Search for a target mean nearest-neighbour distance among crystals that contain phosphorus

Which of 11 crystals that contain phosphorus has a mean nearest-neighbour distance of 2.6773 Å, within 0.0200 Å? Candidates are calculated one at a time with rev-vdW-DF2 in CP2K 2026.2. The mean atomic mass of each candidate is already known and is listed below.

```
candidate       structure  mean atomic mass (u)
Al2B2PN3             Pmm2                    19
K2Pb2SbP             P3m1                   108
AlP           zinc blende                    29
WP2                I4/mcm                    82
ZnCdAsPS6              P1                    48
NbAlP2Cl2            P2/m                    42
AlGaIn2As2P2           Pm                    67
ZnSnAsP                Cc                    72
TaPF                 P3m1                    77
In3SbAsP             P3m1                    95
Al4Bi2SbP            Pmm2                    85
```

The choice was guided by earlier results for crystals that contain phosphorus, in which a higher mean atomic mass mostly comes with a larger mean nearest-neighbour distance.

For the first candidate, Al4Bi2SbP, the result is 2.6373 Å.

The value is below the target, and In3SbAsP, with a higher mean atomic mass of 95 u, is tried next. It gives 2.6646 Å.

Since the result agrees with 2.6773 Å, this crystal is the one that was looked for.